The aim was a minimum direct gap of 3.155 eV for ScTaO4 (Pc), within 0.030 eV, by adjusting the pressure. All runs were PBEsol calculations in GPAW. I should mention that I'm limited to 0, 3, 6 and 12 GPa, and runs at any other setting aren't possible.

Starting at 6 GPa, I obtained 3.287 eV. Since the result is above the target and one run says nothing about the direction, I ran a second calculation at 12 GPa, which came to 3.556 eV.

Going by a straight line through the two most recent runs, the target should lie near 3.1 GPa. I used the nearest available setting, 3 GPa, which gave 3.152 eV. That falls within the tolerance, so no further runs were needed.